Locating the pressure at which Ge6Te2Se3S (C2/m) attains a given lattice parameter a

At what pressure does the lattice parameter a of Ge6Te2Se3S (C2/m) reach 17.071 Å, within 0.020 Å? We answer this with PBEsol calculations in GPAW. Runs are limited to 0, 1.5, 3 and 4.5 GPa, and no intermediate settings are available.

The initial calculation at 0 GPa yields 17.381 Å. So far the value is too high. It is known that pressure usually shortens the lattice parameters. The search therefore moves to 3 GPa, which gives 17.136 Å. The last two results define a straight line that meets the target at about 3.8 GPa. At 4.5 GPa, the nearest setting available, the value is 17.031 Å. The settings 3 GPa and 4.5 GPa are neighbours, and their results bracket the target of 17.071 Å. Neither result is within the tolerance, so no setting satisfies the search. The best available is 4.5 GPa, which gives 17.031 Å, while a linear estimate places the target at about 3.9 GPa.

The runs described above are listed in the table below in the order in which they were carried out.

| pressure (GPa) | a (Å) |
|---|---|
| 0 | 17.381 |
| 3 | 17.136 |
| 4.5 | 17.031 |